Goal: find the pressure at which the mean nearest-neighbour distance of WMo (Cmme) is 2.7087 Å, give or take 0.0020 Å. The calculations are done with PBEsol in VASP. Runs can only be done at the following settings: 0, 3, 6 and 12 GPa.

We start at 0 GPa and get 2.7172 Å. We know that pressure usually brings the atoms closer together. With the current value too high, that points toward 6 GPa, which comes out at 2.6990 Å.

Drawing a straight line through the last two results puts the target near 2.8 GPa. We run the closest setting, 3 GPa, and get 2.7079 Å. This is close enough to the target of 2.7087 Å, which ends the search after three runs.